We seek the share of V replaced by Nb at which V3Ni (Pm-3n) has a density of states near the Fermi level of 1.305 states/eV per atom, within 0.006 states/eV per atom. The calculations use SOGGA in VASP 6.6.1. Only the following settings can be computed: 0, 16.7, 66.7, 83.3 and 100 %.

The first run is at 100 %. It gives 1.116 states/eV per atom.

An extreme setting was tried first. The value there is too low. Only one direction is left open. Setting 83.3 % is run next. It yields 1.180 states/eV per atom.

From the last two runs, a straight line gives about 51 %. We take 66.7 %, the nearest setting. It returns 1.222 states/eV per atom.

Draw a straight line through the last two points. It meets the target near 34 %. At 16.7 %, the closest setting, we get 1.301 states/eV per atom.

This is within the tolerance. The search ends.